We searched 16 crystals of four elements for a reflectance at 589 nm of 12.5 % within 2.0 %, running r2SCAN in VASP on one candidate at a time.

The band gap of each candidate was known from earlier calculations:

| candidate | structure | band gap (eV) |
|---|---|---|
| Sr2TaAlO6 | Fm-3m | 4.1 |
| Zn3Be2TeS4 | R3m | 1.9 |
| Cu2PdPtO4 | P2/m | 0.0 |
| CdHgSn2Se2 | Pmma | 0.0 |
| La2AlGaO6 | R-3 | 4.8 |
| BaSrP2O6 | Cm | 0.9 |
| Li8AlGa3Rh4 | P-43m | 0.0 |
| AlGa4In3Sb8 | Pm | 0.0 |
| BaTa2Bi2O9 | I4/mmm | 2.6 |
| Mg5HgSe2S4 | P3m1 | 1.7 |
| Sc2AlAg3O6 | C2/m | 2.3 |
| GaInCuO4 | R3m | 0.0 |
| CdCu2SiTe4 | Aem2 | 0.5 |
| CdCu2SnSe4 | I-42m | 0.0 |
| Cu2HgSnSe4 | I-42m | 0.0 |
| CuSiPS | R3m | 0.4 |

The choice was guided by earlier results for crystals of four elements: a larger band gap mostly went with a lower reflectance at 589 nm. We started with Li8AlGa3Rh4, which gave 68.2 %. To bring the value down, we picked La2AlGaO6, with a larger band gap of 4.8 eV, and obtained 13.1 %. This crystal was the one sought, which ended the search.